The maximum zone-centre phonon frequency without LO shift of AlAgO2 (P6_3/mmc) as a function of strain along [0001] under uniaxial stress, with a search for a target value

Here I determine, with PBEsol calculations in VASP, the strain along [0001] under uniaxial stress at which AlAgO2 (P6_3/mmc) has a maximum zone-centre phonon frequency without LO shift of 758 cm⁻¹ within 1 cm⁻¹. The available settings are 0, +1, +2 and +3 %, and I have no runs between them.

Starting at 0 %, I get 782 cm⁻¹. At the extreme setting used first, the computed value is too high. The remaining settings lie on a single side, and +1 % is taken next. It gives 774 cm⁻¹. From a straight line through the last two points, the target should lie at about +3.0 %. The closest setting I can use is +3 %, and it gives 758 cm⁻¹. It meets the target of 758 cm⁻¹ within the tolerance, so I made no further runs.

All runs mentioned so far are summarized below, in the order they were done.

| strain (%) | max. phonon at Γ, no LO shift (cm⁻¹) |
|---|---|
| 0 | 782 |
| 1 | 774 |
| 3 | 758 |